# AlIn3P4 (I-42m): search over share of In replaced by Ga for a target mean nearest-neighbour distance

Aim of this series: the share of In replaced by Ga giving AlIn3P4 (I-42m) a mean nearest-neighbour distance of 2.383 Å within 0.004 Å, found from runs with PBEsol in VASP. Only the settings 0, 16.7, 66.7, 83.3 and 100 % were available for runs.

A first calculation at 16.7 % gave 2.429 Å. Too high. With only one point the direction was not known, so a second run followed at 66.7 %, giving 2.383 Å. This result was close enough to the target of 2.383 Å, within the tolerance, and the search was finished.